# Finding the strain along [110] under uniaxial stress that gives Ge3N4 (I-43d) the wanted density

The question here is at which strain along [110] under uniaxial stress the density of Ge3N4 (I-43d) reaches 5.751 g/cm³, within 0.006 g/cm³. I answer it with calculations using PBEsol in Quantum ESPRESSO. Runs are possible only at the following settings: -2.4, -1.2, 0, +1.2 and +2.4 %.

I start at +2.4 %, which gives 5.689 g/cm³. The value so far is too low. Since stretching a crystal usually lowers its density, the next run moves to +1.2 %, which gives 5.722 g/cm³. A linear estimate from the last two points puts the target near +0.1 %. I run at 0 %, the closest setting, and get 5.753 g/cm³. That is close enough to the target of 5.751 g/cm³, and the search stops after three runs.

For reference, here are all of these runs in the order they were carried out.

| strain (%) | density (g/cm³) |
|---|---|
| 2.4 | 5.689 |
| 1.2 | 5.722 |
| 0 | 5.753 |